Crystals of space group P31m: screening by effective electron mass

Which of 12 crystals of space group P31m has an effective electron mass of 0.21 mₑ, within 0.02 mₑ? The effective electron mass is calculated with r2SCAN in the unnamed plane-wave code, one candidate at a time. Known band gap of the candidates, from earlier calculations:

\begin{tabular}{lr}
\hline
candidate & band gap (eV) \\
\hline
Al2Ga3InAs6 & 0.9 \\
Rb3As5O9 & 3.6 \\
Si6Ge5Sn & 0.5 \\
Cs3As5O9 & 3.7 \\
Li2Al3AgTe6 & 0.7 \\
GaIn5As3P3 & 0.5 \\
K3As5O9 & 3.5 \\
Si2SnC & 0.6 \\
Be5CdTe6 & 2.4 \\
ScAl2In3N6 & 1.7 \\
Al5InN6 & 3.6 \\
In5BN6 & 0.4 \\
\hline
\end{tabular}

The candidates are crystals of space group P31m. Earlier results for crystals of space group P31m indicate that a larger band gap mostly comes with a larger effective electron mass, and this guides which candidate is tried.

Rb3As5O9 comes first and gives 0.63 mₑ.

The result exceeds the target. Next is Al2Ga3InAs6, whose band gap is smaller at 0.9 eV, and it gives 0.08 mₑ.

A straight line through the last two results puts the target at a band gap of about 1.5 eV. ScAl2In3N6 comes nearest among those left (1.7 eV) and gives 0.21 mₑ.

The search stops here, since this crystal meets the target. Total: three runs.